Matching a wanted formation energy across crystals of four elements

Which of 9 crystals of four elements has a formation energy of -0.4175 eV/atom, within 0.0800 eV/atom? We calculate the formation energy for one candidate at a time, with PBE in SIESTA.

The table below shows the volume per atom for each candidate, taken from earlier calculations.

\begin{tabular}{lr}
\hline
candidate & volume per atom (Å³) \\
\hline
Ti2TaNbRu4 (P4/mmm) & 15.4 \\
La2ScAlO6 (I4/m) & 12.3 \\
InSbTe2Se (Pm) & 31.2 \\
Zn2GePbO6 (R3) & 11.6 \\
Al2SnPbO6 (P-3m1) & 12.8 \\
Al2Ga4PN5 (P3m1) & 12.8 \\
SiGeC2O8 (P1) & 12.2 \\
Hf3TaNbMn (R3m) & 19.2 \\
InAg9AuSn (P4mm) & 18.9 \\
\hline
\end{tabular}

Among crystals of four elements, a larger volume per atom mostly goes with a higher formation energy, as earlier results show. This guides our next pick.

The search begins with Al2Ga4PN5, at a formation energy of -0.7109 eV/atom. Below the target. Next comes Ti2TaNbRu4, with a larger volume per atom of 15.4 Å³. It gives -0.5303 eV/atom. A straight line through the last two results puts the target at a volume per atom of about 17.0 Å³. InAg9AuSn comes nearest among those left, with 18.9 Å³. It gives -0.0232 eV/atom. We stop the search after three runs. The results and the rule behind the search say that the wanted crystal should have a volume per atom between 15.4 Å³ and 18.9 Å³. None of the untried candidates lies there. Among the crystals tried, Ti2TaNbRu4 comes closest, at -0.5303 eV/atom.